We search 10 crystals that contain sulfur for one with a shear modulus of 17 GPa, within 1 GPa, computing candidates one by one with rev-vdW-DF2 in VASP 6.6.1. The table below lists the volume per atom for each candidate, as known from earlier calculations.

| candidate | volume per atom (Å³) |
|---|---|
| Bi4Te4SO (P2/m) | 29.575 |
| WS2 (Pa-3) | 17.095 |
| HfSeS (P3m1) | 23.381 |
| GeS (rock salt) | 19.802 |
| TiSeS (P-3m1) | 19.977 |
| Hf2Se3S (P3m1) | 24.113 |
| W3Se5S (Cm) | 20.235 |
| ZnS (P6_222) | 17.917 |
| ReSeS (R3m) | 18.714 |
| W3SeS5 (Cm) | 18.450 |

The choice is guided by earlier results for crystals that contain sulfur: where the volume per atom is larger, the shear modulus is mostly lower.

Starting from ReSeS, the calculated shear modulus is 23 GPa. Too high. Moving to a larger volume per atom, we try TiSeS (19.977 Å³) and get 29 GPa. With TiSeS, the value moved away from the target despite the rule of thumb. Since volume per atom does not settle it alone, the search continues. With the result too high, we turn to Hf2Se3S, which has a larger volume per atom (24.113 Å³). Result: 25 GPa. With the result too high, we turn to Bi4Te4SO, which has a larger volume per atom (29.575 Å³). Result: 17 GPa. Bi4Te4SO meets the target with 17 GPa, after four runs.